**Cs2NaLaCl6 (Fm-3m): share of Cl replaced by Br required for a target maximum zone-centre vibration frequency**

We seek the share of Cl replaced by Br at which the maximum zone-centre vibration frequency of Cs2NaLaCl6 (Fm-3m) reaches 262.8 cm⁻¹ within 5.0 cm⁻¹, using calculations with PBEsol in VASP. Calculations are available only at 0, 33.3, 66.7, 83.3 and 100 %.

The first run, at 83.3 %, gives 247.8 cm⁻¹.

This is too low, and one run does not show which way to go, so a second run is made at 33.3 %. It gives 263.3 cm⁻¹.

This meets the target within tolerance, which ends the search.